### A target minimum direct gap among crystals that contain tellurium

This part records a search among 13 crystals that contain tellurium for a minimum direct gap of 2.2 eV, within 0.1 eV. Each candidate was calculated on its own with PBEsol in ABINIT.

From earlier calculations I already have the formation energy of every candidate. They are listed here:

```json
[
  {"candidate": "MgZn2Te3 (P3m1)", "formation energy (eV/atom)": -0.5265},
  {"candidate": "CdTe (wurtzite)", "formation energy (eV/atom)": -0.3753},
  {"candidate": "Zn2TeSe (Pmn2_1)", "formation energy (eV/atom)": -0.5041},
  {"candidate": "Be4TeO7 (F-43m)", "formation energy (eV/atom)": -2.2052},
  {"candidate": "Na2TeO4 (Cmcm)", "formation energy (eV/atom)": -1.2933},
  {"candidate": "Mg5Te4Se (I-4)", "formation energy (eV/atom)": -0.8953},
  {"candidate": "Li2HfTeO6 (R3)", "formation energy (eV/atom)": -2.1724},
  {"candidate": "MgZn2Te3 (I-4m2)", "formation energy (eV/atom)": -0.5295},
  {"candidate": "Zn2CdTeS2 (P3m1)", "formation energy (eV/atom)": -0.5645},
  {"candidate": "MgZn2TeS2 (P3m1)", "formation energy (eV/atom)": -0.8231},
  {"candidate": "Ca2TeSe (P4/nmm)", "formation energy (eV/atom)": -1.8262},
  {"candidate": "Li2Te (antifluorite)", "formation energy (eV/atom)": -1.0253},
  {"candidate": "KPTeH2O3 (Cm)", "formation energy (eV/atom)": -1.4314}
]
```

Among crystals that contain tellurium, the earlier calculations mostly pair a higher formation energy with a smaller minimum direct gap. I applied this rule only to crystals that contain tellurium when choosing the next candidate. For the first candidate, Zn2TeSe, I obtained 0.8 eV. Since the result was too low, the next candidate needed a lower formation energy. I chose Na2TeO4, with -1.2933 eV/atom, and got 2.3 eV. Since this result is within the tolerance, I stopped here. This is the crystal the search was for.